Goal: find the strain along [001] under uniaxial stress at which ZnSe (zinc blende) has a uniaxial stress of -1.35 GPa, give or take 0.20 GPa. Method: LDA in VASP 6.6.1. The runs are limited to the following settings: -3, -1.5, +1.5 and +3 %.

Starting point -1.5 %, result -0.77 GPa. The value so far is too high. Since more stretching needs more tensile stress, the next run goes to -3 %, which gives -1.47 GPa. Good enough. The search ends here, after two runs in total. An interpolation between runs puts exactly -1.35 GPa at about -2.74 %.